## Search among crystals of space group R3m by band gap

A band gap of 0.45 eV, within 0.10 eV, is the target for a search among 11 crystals of space group R3m. Each candidate is calculated in turn with PBE in GPAW 26.7.0. Structural relaxation had been carried out separately, with LDA, prior to these calculations.

Values of mean atomic mass, already known, are tabulated for the candidates below.

| candidate | mean atomic mass (u) |
|---|---|
| Sn4SeS7 | 65 |
| Ga3PO7 | 32 |
| BiSb | 165 |
| MgHgS2 | 72 |
| GaInBi2 | 151 |
| ZnSnN2 | 53 |
| AlInAsP | 62 |
| Zn2AsBr | 71 |
| Zn4CdSe2S3 | 63 |
| Sc3PO7 | 25 |
| Y2Ni2SiTe | 75 |

Among crystals of space group R3m, a higher mean atomic mass has mostly gone with a smaller band gap in earlier results. The choice of candidate is guided by this. The search starts with MgHgS2, which gives 0.93 eV. As the last value lies above the target, Y2Ni2SiTe, with a higher mean atomic mass of 75 u, follows. It yields 0.38 eV. This result is close enough to 0.45 eV, and the crystal is taken as the one sought. In total, two runs were made.